Our task is to find, among 12 crystals that contain cobalt, a crystal whose formation energy is -0.2257 eV/atom, within 0.0200 eV/atom. Each candidate is calculated in turn with PBEsol, using GPAW 26.7.0. The following table gives the mean atomic mass of all candidates, known before the search begins.

```
candidate     structure  mean atomic mass (u)
Co6NiRu              Pm                  64.2
Co3RuSi3Ge           R3                  54.3
TiAl3CoW           Amm2                  61.9
CoGe        zinc blende                  65.8
CoNiSe2           P-3m1                  68.9
CoSe          NiAs type                  69.0
AlCo2Mo          P4/mmm                  60.2
Co3PtGeS2          R-3m                  72.7
CoNiRu             I4mm                  72.9
Al2CoCu         Heusler                  44.1
Co2CuMo          P4/mmm                  69.3
CoCuPtMo9          P4mm                  98.4
```

Among crystals that contain cobalt, a higher mean atomic mass has mostly gone together with a higher formation energy in earlier results, and this guides our choice.

First we calculate AlCo2Mo and find -0.3193 eV/atom. The value lies below the target. Moving to a higher mean atomic mass, we calculate CoGe, whose mean atomic mass is 65.8 u, and get 0.5351 eV/atom. A straight line through the last two results puts the target at a mean atomic mass of about 60.8 u. Among the crystals left, TiAl3CoW comes nearest, with 61.9 u, and it gives -0.2233 eV/atom. The search is finished, since this crystal comes close enough to -0.2257 eV/atom. It took three runs.